## Tuning the minimum direct gap of LiZnAs (half-Heusler) through the pressure

Using GLLB-SC in GPAW, we search for the pressure at which the minimum direct gap of LiZnAs (half-Heusler) equals 1.51 eV to within 0.03 eV. The geometries entering these calculations come from a prior relaxation with r2SCAN. Here the choice is limited: a run can be performed at 0, 1.5, 3, 4.5 and 6 GPa, and at no other setting.

Starting at 6 GPa, we obtain 1.81 eV.

A value that is too high at an end of the range tells us which way to go, since settings exist on one side only. The next step is 3 GPa, and this run gives 1.51 eV. The result therefore lies close enough to the target of 1.51 eV, and we stop after two runs.